Using Quantum ESPRESSO with WC, we search for the strain along [001] under uniaxial stress at which the uniaxial stress of NaBr (rock salt) equals -0.92 GPa within 0.08 GPa. The runs are restricted to -2, -1, +1 and +2 %, and no other settings can be used.

At -1 %, the first calculation gives -0.44 GPa. Our value is too high. It is known that more stretching needs more tensile stress, so the search continues with -2 %. This gives -0.93 GPa. The target of -0.92 GPa is met within the tolerance, and the search ends here. An interpolation between the runs suggests that the value would be exactly -0.92 GPa at roughly -1.98 %.